**Finding which of the point defects in crystals that contain hafnium reach a wanted maximum gap near the Fermi level**

This section asks which of 12 point defects in crystals that contain hafnium reaches a maximum gap near the Fermi level of 3.69 eV, to within 0.20 eV. Candidates are calculated one by one with r2SCAN in the unnamed code.

The table below lists the distance to the site's neighbours for each candidate. The values come from earlier calculations.

| candidate | crystal structure | defect | mean distance to neighbours (Å) |
|---|---|---|---|
| Hf3TiO8 | P-43m | Sb-doped, cell of 48 atoms | 2.0169 |
| HfSnO4 | Pmma | 6.25% N | 2.0154 |
| HfSiC2 | P6_3mc | Sb-doped, +0.8% biaxial strain in the (0001) plane, cell of 32 atoms | 2.1721 |
| HfSiN2O | P2_1 | Ga-doped, cell of 30 atoms | 1.8842 |
| ZrHfSi2O8 | I-4m2 | Ga-doped, cell of 48 atoms | 1.8026 |
| Ba2ZrHfO6 | P4/mmm | 4.17% F | 2.2302 |
| Zr3HfO8 | I-42m | Nb-doped, cell of 48 atoms | 2.0037 |
| Zr3HfSe8 | – | Br-doped, sheet, cell of 36 atoms | 2.9215 |
| HfO2 | P2_1/c | 25% Cd | 2.2959 |
| HfSiO4 | I4_1/amd | Cu-doped, cell of 48 atoms | 2.2288 |
| HfTiSe4 | – | Zr-doped, sheet, cell of 36 atoms | 2.6753 |
| HfSe2 | – | As-doped, sheet, cell of 48 atoms | 2.6242 |

Earlier results for point defects in crystals that contain hafnium point to a relation between distance to the site's neighbours and maximum gap near the Fermi level. A larger distance to the site's neighbours mostly comes with a smaller maximum gap near the Fermi level. The search is guided by this relation. Beginning with Sb-doped HfSiC2, the calculated maximum gap near the Fermi level is 0.63 eV. Since the result is too low, Ga-doped HfSiN2O is chosen next for its smaller distance to the site's neighbours of 1.8842 Å. It yields 3.82 eV. With this result, the target of 3.69 eV is met within the tolerance. The crystal sought has thus been found.